Setting the density of SrTiO3 (P4mm) by means of the biaxial strain in the (001) plane

This section determines the biaxial strain in the (001) plane at which SrTiO3 (P4mm) has a density of 5.14 g/cm³, to within 0.01 g/cm³, using r2SCAN calculations in the unnamed code. I could run the calculations only at the following settings: -0.8, 0, +0.8 and +1.6 %.

A first run at 0 % resulted in 5.10 g/cm³. The last result was too low, and because stretching a crystal usually lowers its density, the following run used -0.8 %. It returned 5.14 g/cm³. The result meets the target of 5.14 g/cm³ within the tolerance, which ended the search after two runs.